PBE0+D3(BJ) calculations in the unnamed code are used to identify, among 10 crystals of three elements, a crystal whose minimum direct gap equals 1.1 eV within 0.2 eV. One candidate is calculated at a time. The crystal structures had been relaxed beforehand with PBE.

The mean atomic mass of each candidate, known beforehand, is listed below.

```
candidate         structure  mean atomic mass (u)
ZnSnO3                 C2/m                  46.4
Ga3InSb4                R3m                 101.4
Ga3InAs4                R3m                  78.0
ZnHgO2                 P3m1                  74.5
MgZnO2                 R-3m                  30.4
SiGeO4               P2_1/c                  27.5
Zn5SeS4                 R3m                  53.4
Cd5SeS4                 R3m                  76.9
KInSe2                I-42d                  78.0
BaSnO3     cubic perovskite                  60.8
```

Candidates are selected on the basis that, for crystals of three elements, earlier results mostly link a higher mean atomic mass with a smaller minimum direct gap.

The first candidate, MgZnO2, yields a minimum direct gap of 5.2 eV. The value exceeds the target, so a candidate with a higher mean atomic mass is chosen. For Ga3InAs4 (78.0 u), 1.1 eV is obtained. This crystal is therefore the one sought, and the search was ended after two runs.